This record follows a search for the biaxial strain in the (001) plane that brings the volume per atom of TiTaN2 (P4/mmm) to 10.44 Å³, within 0.01 Å³. All runs used CHGNet 0.3.0 in the chgnet package. Keep in mind that runs exist for 0, +0.8, +1.6 and +2.4 % only.

Starting at 0 %, we obtain 10.23 Å³. We know that stretching a crystal usually gives it more volume. With the value too low, the next run uses +0.8 % and gives 10.28 Å³. We are closer but not yet there, so the next run goes further, to +2.4 %, and gives 10.44 Å³. The target is reached at +2.4 %, where the value is 10.44 Å³. That took three runs altogether.